Crystals that contain silicon: locating a target band gap

Calculations with HSE06 in VASP, done one candidate at a time, are used to find which of 13 crystals that contain silicon has a band gap of 3.87 eV within 0.20 eV. All structures were first relaxed with PBEsol.

Below, the candidates appear with their mean atomic mass, which is known in advance.

```
candidate           mean atomic mass (u)
Si3SnO8 (Pmmm)                     27.58
Hf3Si3N8 (R3)                      52.27
Si3N4 (Fd-3m)                      20.04
SiGe (I2_12_12_1)                  50.36
Mg4Si2GeSnO12 (P1)                 26.84
Hf3SiGe2N8 (Pm)                    58.63
Y2Si2O7 (C2/m)                     31.45
Hf2TiSiO8 (Imm2)                   46.74
SiGe (wurtzite)                    50.36
SiGeO4 (P-42_1m)                   27.45
Si2As2O (Cmc2_1)                   44.40
HfSi2N4 (Cc)                       41.53
SiPbC2 (P3m1)                      64.83
```

For crystals that contain silicon, earlier results show that the band gap is mostly smaller where the mean atomic mass is higher. This rule guides which candidate comes next. A first calculation, for SiGe (I2_12_12_1), yields 0.98 eV. The value is below the target. A candidate with a lower mean atomic mass, Si3SnO8 at 27.58 u, gives 5.03 eV. A straight line through the last two results puts the target at a mean atomic mass of about 34.10 u. Of the remaining candidates, Y2Si2O7 comes nearest (31.45 u) and gives 6.66 eV. The rule of thumb fails for Y2Si2O7, whose result moved away from the target. The search continues with this in mind, as mean atomic mass is not all that matters. With the result too high, Hf2TiSiO8 is chosen for its higher mean atomic mass of 46.74 u. It returns 3.92 eV. With 3.92 eV, Hf2TiSiO8 meets the target of 3.87 eV. The search took four runs.